The aim is to find the biaxial strain in the (001) plane at which the density of NaLiO (P4/nmm) equals 2.57 g/cm³ to within 0.01 g/cm³. I use PBE+D3(BJ) calculations carried out with SIESTA. I could only run calculations at -2.4, -1.6, -0.8 and 0 %, so the answer is restricted to these settings.

The initial run at -2.4 % gives a value of 2.65 g/cm³. At this point my result was too high. It is known that stretching a crystal usually lowers its density, so the next setting I chose was -0.8 %, and it yielded 2.59 g/cm³. A linear estimate from the last two points gives about -0.27 %. I therefore run at 0 %, the nearest available setting, and get 2.56 g/cm³. This matches the target of 2.57 g/cm³ within the tolerance, so I stopped the search after three runs.